This section determines, by PBE calculations in CP2K 2026.2, the strain along a shortest lattice vector under uniaxial stress that brings the film height of As4P3Br3 (single layer) to 4.24 Å within 0.01 Å. Calculations are available only at the following settings: -2.4, -1.2, 0, +1.2 and +2.4 %.

At 0 % the calculation yields 4.29 Å. This is too high. A single run does not show the direction of change, so a second run is made at +1.2 %, giving 4.27 Å. From the last two runs a linear estimate gives about +3.0 %, so the next run is at +2.4 %, the nearest setting to it. It returns 4.24 Å. With this result the target of 4.24 Å is reached within the tolerance, and the search stops.

A complete record of the runs, in the order carried out, is given below.

| strain (%) | height (Å) |
|---|---|
| 0 | 4.29 |
| 1.2 | 4.27 |
| 2.4 | 4.24 |